The search covers 13 crystals of space group C2/m and looks for a mean nearest-neighbour distance of 2.59 Å ± 0.04 Å. Each candidate gets its own PBEsol calculation in CP2K 2026.2.

The mean atomic mass of every candidate is already known:

| candidate | mean atomic mass (u) |
|---|---|
| RhRu5 | 101.38 |
| Sn5PbS6 | 82.76 |
| KHgO | 85.23 |
| CaTi2S4 | 37.72 |
| Rb6IBr5 | 86.60 |
| Ca2I3Br | 90.13 |
| Ti3Mo5 | 77.92 |
| In2Ni3Bi2 | 117.67 |
| NbAlO4 | 30.65 |
| Rb2CaHfSe4 | 88.17 |
| AlInO3 | 37.96 |
| W2MoSi6 | 70.24 |
| Co2NiIrSi8 | 49.45 |

Earlier results on crystals of space group C2/m guide the selection. Where the mean atomic mass is higher, the mean nearest-neighbour distance is mostly larger as well. For Ti3Mo5, the first candidate, the calculation gives 2.66 Å. The result exceeds the target. We move to a lower mean atomic mass and pick W2MoSi6 (70.24 u), which gives 2.59 Å. That is within the tolerance, so this crystal is the one sought. The search stops here.